We look for a crystal among 8 crystals of space group I-42d that contain arsenic with a lattice parameter a of 5.365 Å. A deviation of up to 0.020 Å is accepted. Each candidate is calculated separately with SevenNet 0.13.0 at the SevenNet-l3i5 level.

Each candidate comes with a known mean atomic mass, shown here.

| candidate | mean atomic mass (u) |
|---|---|
| CdGeAs2 | 84 |
| Ga2AsP | 61 |
| CdSnAs2 | 95 |
| CdSiAs2 | 73 |
| BeSiAs2 | 47 |
| ZnSnAs2 | 83 |
| ZnSiAs2 | 61 |
| MgSiAs2 | 51 |

For crystals of space group I-42d that contain arsenic, earlier results link mean atomic mass and lattice parameter a. A higher mean atomic mass usually means a larger lattice parameter a. The choice follows that link.

First up is ZnSnAs2, with a lattice parameter a of 5.933 Å.

The result is above the target. The next candidate should have a lower mean atomic mass. We take BeSiAs2, whose mean atomic mass is 47 u, and get 5.369 Å.

This is the crystal the search was after. It took two runs to find it.